We have 12 crystals of space group P2_1/m. We look for one with a volume per atom of 11.0 Å³, within 0.5 Å³. Each candidate is calculated separately with r2SCAN+rVV10, using the unnamed plane-wave code.

The table lists the known mean atomic mass of each candidate.

| candidate | mean atomic mass (u) |
|---|---|
| NiPtSiGe | 88.6 |
| SrSeO3 | 42.9 |
| TaVO5 | 44.6 |
| V2O5 | 26.0 |
| HfSe3 | 103.9 |
| Pt2SiGe | 122.7 |
| GeSnSe2 | 87.3 |
| GePbSe2 | 109.4 |
| GeSnTe | 106.3 |
| WSnTeS3 | 87.7 |
| NiPdSiGe | 66.5 |
| WMoTeS3 | 83.9 |

Among crystals of space group P2_1/m, a higher mean atomic mass mostly goes with a larger volume per atom. This is known from earlier results, and it guides our choice. For TaVO5, the first candidate, we get 12.8 Å³. The value exceeds the target. Next is SrSeO3, with a lower mean atomic mass, namely 42.9 u. The calculation gives 15.0 Å³. The value for SrSeO3 went away from the target. The mean atomic mass is clearly not the only factor. The search continues. We are too high. A crystal with a lower mean atomic mass should help. V2O5 has 26.0 u and gives 11.1 Å³. This crystal meets the target of 11.0 Å³. We stop after three runs.